Question: at which pressure does the volume per atom of LaLuRu6Si4 (P6/mmm) reach 16.02 Å³, within 0.02 Å³? We answer this with r2SCAN calculations in GPAW. Runs are only possible at 0, 1.5, 3 and 4.5 GPa.

The first run, at 1.5 GPa, gives 16.13 Å³. The last result is too high. The relevant physics is that pressure lowers the volume per atom. 4.5 GPa lies on the side this suggests. Its result is 15.89 Å³. Drawing a straight line through the last two results gives about 2.9 GPa. The next run is at 3 GPa, the nearest option. The result is 16.01 Å³. This value is close enough to the target of 16.02 Å³. The search took three runs.